## Which of the films with (11-20) faces that contain tellurium had the electron affinity we wanted

Among 13 films with (11-20) faces that contain tellurium, we looked for a crystal whose electron affinity came to 3.9 eV, to within 0.1 eV, running r2SCAN in GPAW for one candidate at a time.

The table below gave the band gap for every candidate, taken from earlier calculations.

| candidate | crystal structure | film | band gap (eV) |
|---|---|---|---|
| HgZnTe2(11-20) | R3m | 4.4 Å | 1.990 |
| HgCdTe2(11-20) | P3m1 | 9.2 Å | 1.514 |
| ZnCdTe2(11-20) | P3m1 | 4.4 Å | 2.873 |
| CdTe(11-20) | wurtzite | 11.5 Å | 1.928 |
| Cd2TeS(11-20) | R3m | 4.4 Å | 2.442 |
| SnPb2Te2Se(11-20) | P-3m1 | 4.4 Å | 1.294 |
| InBiTe2(11-20) | R-3m | 9.0 Å | 0.362 |
| Zn2TeS(11-20) | R3m | 4.0 Å | 3.149 |
| Ca2TeSe(11-20) | R3m | 7.1 Å | 2.677 |
| Cd2HgTe2Se(11-20) | P3m1 | 9.0 Å | 1.363 |
| MgPbTeSe(11-20) | R3m | 8.5 Å | 1.905 |
| Zn2TeSe(11-20) | P3m1 | 4.2 Å | 3.236 |
| Sn3TeSeS(11-20) | P3m1 | 8.5 Å | 0.999 |

Earlier results for films with (11-20) faces that contain tellurium showed that those with a larger band gap mostly had a smaller electron affinity. We used that to guide the choice.

1. We started with Zn2TeS(11-20), which gave 2.8 eV.
2. To bring the value up, the next pick had a smaller band gap. It was Cd2HgTe2Se(11-20), whose band gap was 1.363 eV, and the result was 4.2 eV.
3. From the last two results, a straight line gave about 1.746 eV as the band gap to aim for. Among the remaining crystals MgPbTeSe(11-20) was closest, at 1.905 eV, and it gave 3.4 eV.
4. A straight line through the last two results put the target at a band gap of about 1.566 eV. Of the crystals left, HgCdTe2(11-20) came nearest, with 1.514 eV, and it gave 4.0 eV.

This was the crystal we wanted, so we stopped there.